### Matching a required density within crystals of three elements

A density of 5.404 g/cm³, to within 0.200 g/cm³, is sought among 11 crystals of three elements. One candidate at a time is calculated with PBEsol in the unnamed code.

The following table gives the mean atomic mass, already known, for every candidate.

<table>
<tr><th>candidate</th><th>mean atomic mass (u)</th></tr>
<tr><td>SrAgO2 (P4/mmm)</td><td>56.87</td></tr>
<tr><td>Ti2Al3Ag3 (Pm)</td><td>62.54</td></tr>
<tr><td>SnSeS (P4/mbm)</td><td>76.58</td></tr>
<tr><td>Sr2IrO4 (I4/mmm)</td><td>61.64</td></tr>
<tr><td>MgCdS2 (P-3m1)</td><td>50.21</td></tr>
<tr><td>SiGe2Sn (P-4m2)</td><td>73.01</td></tr>
<tr><td>Ge5SnN8 (Pm)</td><td>42.42</td></tr>
<tr><td>Ti2CoW (P4/mmm)</td><td>84.63</td></tr>
<tr><td>ZrHfN2 (P4/mmm)</td><td>74.43</td></tr>
<tr><td>TlAgSe2 (I-42d)</td><td>117.55</td></tr>
<tr><td>Fe3Co2Pt3 (P-4m2)</td><td>108.83</td></tr>
</table>

For crystals of three elements, a higher density has mostly been found together with a higher mean atomic mass in earlier results, and candidates are chosen on this basis.

The first candidate is Sr2IrO4, and its density comes out as 7.542 g/cm³.

Too high a value calls for a lower mean atomic mass, and Ge5SnN8, with 42.42 u, is calculated next, yielding 5.411 g/cm³.

This is the crystal that was sought, and the search ends after two runs.